The aim is to find, among 11 films that contain nitrogen, one whose minimum direct gap equals 2.497 eV within 0.100 eV. Candidates are calculated one at a time with r2SCAN, using the unnamed code. The following table lists the mean nearest-neighbour distance of the candidates, taken from earlier calculations.

```
candidate	crystal structure	film	mean nearest-neighbour distance (Å)
AlBPN(11-20)	P3m1	9.5 Å	1.72
YSc4N5(100)	C2/m	9.4 Å	2.10
GeN2(001)	Pa-3	11.7 Å	1.63
SrN6(010)	Fddd	14.4 Å	1.38
NbN(110)	I4_1md	17.5 Å	2.18
CsCSN(100)	Pnma	8.2 Å	1.79
GaInAsN(11-20)	R3m	3.8 Å	2.04
Sc4AlN5(100)	I4/m	10.4 Å	2.09
MgCN2(11-20)	P6_3/mmc	8.1 Å	1.45
MgMoN2(11-20)	P6_3/mmc	7.2 Å	2.01
AlN(10-10)	wurtzite	16.3 Å	1.85
```

The choice of candidates follows a trend from earlier results for films that contain nitrogen: a larger mean nearest-neighbour distance mostly comes with a smaller minimum direct gap.

1. The first candidate is AlBPN(11-20), with a calculated minimum direct gap of 1.951 eV.
2. To raise the result, we select GeN2(001), with a smaller mean nearest-neighbour distance of 1.63 Å. Its value is 2.106 eV.
3. From the last two results, a linear estimate suggests a mean nearest-neighbour distance of about 1.40 Å. Among the remaining crystals, SrN6(010) (1.38 Å) is closest, and its value is 4.008 eV.
4. Since the result exceeds the target, the next candidate has a larger mean nearest-neighbour distance. This is MgCN2(11-20) (1.45 Å), which gives 3.687 eV.

The search ended without a match. The results so far and the rule that guided the search place the wanted crystal at a mean nearest-neighbour distance between 1.45 Å and 1.63 Å, but none of the untried candidates falls in that range. The closest value came from GeN2(001), at 2.106 eV.